## Which of the crystals that contain selenium has the minimum direct gap I want?

I look for a minimum direct gap of 1.75 eV, within 0.08 eV, among 13 crystals that contain selenium. The calculations are done with r2SCAN+D3(BJ) in GPAW, one crystal at a time. For the structures I relied on a prior relaxation with PBEsol, a separate method from the one behind these numbers.

What I have to start with is the mean atomic mass of each candidate, listed below.

| candidate | mean atomic mass (u) |
|---|---|
| BaSe2 (I4/mmm) | 98 |
| Zn2SeS (P-4m2) | 60 |
| Mg2HgSeS2 (P3m1) | 65 |
| Cs2Se3 (Cmc2_1) | 101 |
| Cd4Se3S (P-4m2) | 90 |
| Zn4Se3S (P-4m2) | 66 |
| TeSe (P1) | 103 |
| Mg3SeS2 (I-4m2) | 36 |
| Zn2Hg2SeS3 (P3m1) | 88 |
| Zn5TeSe4 (Imm2) | 77 |
| Zn2TeSe (P-4m2) | 84 |
| MgCdSe2 (P3m1) | 74 |
| ZnHgSe2 (P3m1) | 106 |

Earlier results tell me that, for crystals that contain selenium, the minimum direct gap mostly goes down when the mean atomic mass goes up. This guides which candidate I try next.

My first choice is Zn2TeSe, with a result of 1.53 eV.

Too low, then. I move to Zn5TeSe4, whose mean atomic mass is lower at 77 u, and get 1.54 eV.

Since the value lies below the target, I choose a crystal with a lower mean atomic mass. This is Zn4Se3S (66 u), which gives 2.08 eV.

A straight line through the last two results puts the target at a mean atomic mass of about 73 u. Of the crystals left, MgCdSe2 comes nearest, at 74 u, and it gives 1.94 eV.

So the search finds nothing. My results, read together with the rule behind the search, put the wanted mean atomic mass between 74 u and 77 u, yet I have no untried candidate in that range. For reference, the closest value was the one for MgCdSe2, 1.94 eV.